Picking a crystal by its minimum direct gap from films with (110) faces

One of 12 films with (110) faces is wanted whose minimum direct gap is 0.43 eV within 0.10 eV. The minimum direct gap comes from PBEsol runs in VASP, one crystal per run.

For every candidate, the mean nearest-neighbour distance is already available from previous calculations and is listed below.

| candidate | crystal structure | film | mean nearest-neighbour distance (Å) |
|---|---|---|---|
| SiCO4(110) | C222_1 | 13.3 Å | 1.40 |
| HfSnS4(110) | Imma | 10.2 Å | 2.44 |
| AlAs(110) | zinc blende | 10.1 Å | 2.44 |
| Si2N2O(110) | Cmc2_1 | 9.4 Å | 1.66 |
| HfO2(110) | I4_1/amd | 8.4 Å | 1.97 |
| ZnO(110) | zinc blende | 11.3 Å | 1.93 |
| AlCuSe2(110) | I-42d | 5.9 Å | 2.36 |
| Pb2TeSe(110) | P4mm | 9.5 Å | 2.94 |
| ScN(110) | rock salt | 9.5 Å | 2.11 |
| CdSnAs2(110) | I-42d | 6.5 Å | 2.60 |
| GaP(110) | zinc blende | 3.8 Å | 2.28 |
| BaS(110) | rock salt | 11.2 Å | 3.08 |

In earlier results for films with (110) faces, mean nearest-neighbour distances and minimum direct gaps mostly move in opposite directions: a larger mean nearest-neighbour distance, a smaller minimum direct gap. The selection follows this trend.

First run: AlCuSe2(110), giving 0.84 eV. Too high, so next comes a crystal with a larger mean nearest-neighbour distance: CdSnAs2(110), at 2.60 Å. It gives 0.56 eV. The result is above the target. We move to a larger mean nearest-neighbour distance and take Pb2TeSe(110) (2.94 Å), which gives 0.45 eV. This is the crystal that was looked for. Total: three runs.